Using VASP with HSE06, we calculate the effective hole mass of 13 crystals of three elements, one at a time, looking for a value of 0.76 mₑ within 0.06 mₑ.

The following table gives the band gap for each candidate, as found in earlier calculations.

| candidate | band gap (eV) |
|---|---|
| ZnGeSb2 (I-42d) | 0.49 |
| Bi2SeO2 (I4/mmm) | 1.14 |
| Ba3Se2S (Immm) | 2.91 |
| CsIBr2 (R-3m) | 3.05 |
| YGaN2 (R-3m) | 2.59 |
| SrB2C2 (I4/mcm) | 0.86 |
| GaB3N4 (P-43m) | 5.02 |
| MgHgS2 (R-3m) | 2.61 |
| InPF6 (R-3) | 5.96 |
| TiIrAs (half-Heusler) | 1.71 |
| MgHgS2 (I-42d) | 2.29 |
| GaIn6As7 (R3) | 0.50 |
| CdHg2Se3 (Cmc2_1) | 0.46 |

In earlier results for crystals of three elements, crystals with a larger band gap have usually had a larger effective hole mass. The search makes use of this trend.

The search begins with Bi2SeO2, for which the result is 0.46 mₑ.

The result is below the target, so we move to a crystal with a larger band gap. We choose TiIrAs (1.71 eV), which gives 0.42 mₑ.

Contrary to the rule of thumb, TiIrAs takes us further from the target. Clearly the band gap does not decide everything, but we carry on. To bring the value up, we pick a crystal with a larger band gap: MgHgS2 (I-42d), at 2.29 eV. This gives 0.61 mₑ.

The last two results, joined by a straight line, point to a band gap near 2.75 eV. We therefore try MgHgS2 (R-3m) (2.61 eV), the nearest remaining candidate, and obtain 0.94 mₑ.

To bring the value down, we pick a crystal with a smaller band gap: YGaN2, at 2.59 eV. This gives 0.73 mₑ.

The target of 0.76 mₑ is met within the tolerance, so this is the crystal we wanted.